We require the strain along [001] under uniaxial stress that brings the transverse strain of TiC (rock salt) to 0.400 % (tolerance 0.040 %). Runs were made with VASP at the PBEsol level. For this study, calculations are possible at -2, -1, +1 and +2 % and at no other setting.

We began at +1 %, which gives −0.181 %.

The result stands too low, and a crystal that is stretched in one direction usually shrinks across it. On that basis −1 % is chosen next and gives 0.187 %.

The last two runs, joined by a straight line, point to about −2.2 %. The run at −2 %, the nearest available, gives 0.378 %.

The result is within tolerance of the target of 0.400 %, and the search closes here.

The following table summarises every run, in the sequence in which each was made.

| strain (%) | transverse strain (%) |
|---|---|
| 1 | −0.181 |
| −1 | 0.187 |
| −2 | 0.378 |